The electron affinity of InCuP2Se6 (single layer) is to reach 4.412 eV within 0.006 eV. The strain along a shortest lattice vector under uniaxial stress needed is found by calculations with PBEsol in Quantum ESPRESSO. Only the settings -1, 0, +1 and +2 % are available for runs.

Starting at 0 %, the result is 4.459 eV. The value is too high, and the direction is not yet known. A second run at +2 % gives 4.539 eV. By a straight line through the last two runs, the target lies at about -1.2 %. Run at -1 %, the nearest available: 4.416 eV. That matches 4.412 eV within tolerance, and the search stops here, after three runs.